### Finding the biaxial strain in the (010) plane that gives TaCo3Ir3Mo (Amm2) the right volume per atom

This search looks for the biaxial strain in the (010) plane that brings the volume per atom of TaCo3Ir3Mo (Amm2) to 13.36 Å³, to within 0.03 Å³, using PBEsol in VASP. Because runs can only be performed at -1.5, -0.75, 0, +0.75 and +1.5 %, the question comes down to choosing among these settings.

The first run, at 0 %, gives 13.09 Å³. So far the result is too low. Physics offers a guide here: stretching a crystal usually gives it more volume. Following that hint, the next run uses +1.5 % and yields 13.35 Å³. That is within the tolerance, so the search ends there, after two runs.